This entry searches 10 crystals that contain titanium for one whose band gap is 1.9 eV to within 0.1 eV. Candidates are calculated one after another with BLYP, using SIESTA. The following table gives, for each candidate, the formation energy obtained in earlier calculations.

```
candidate	structure	formation energy (eV/atom)
Hf3TiO8	Amm2	-3.5943
Sr2TiNbO6	P4/mmm	-3.2648
Ti3Au	Cu3Au type	-0.2234
Sr2TiSnO6	P4/mmm	-2.7886
ZrTiO4	P-4m2	-3.3342
Ti3Nb2Ru5	P2/m	-0.5738
MgTi2O5	Cmcm	-3.2525
TiVO4	Cmmm	-2.8654
HfTi2Pb3O9	Cmmm	-2.5426
MgTi3	Cu3Au type	0.1375
```

Earlier results for crystals that contain titanium point to a tendency for the band gap to be smaller when the formation energy is higher, and the search makes use of this.

The calculation for MgTi3, the first candidate, yields a band gap of 0.0 eV.

As the result is too low, the search moves to a lower formation energy and takes Sr2TiSnO6 (−2.7886 eV/atom), which comes out at 2.0 eV.

With this the result falls inside the tolerance, which identifies the crystal that was looked for.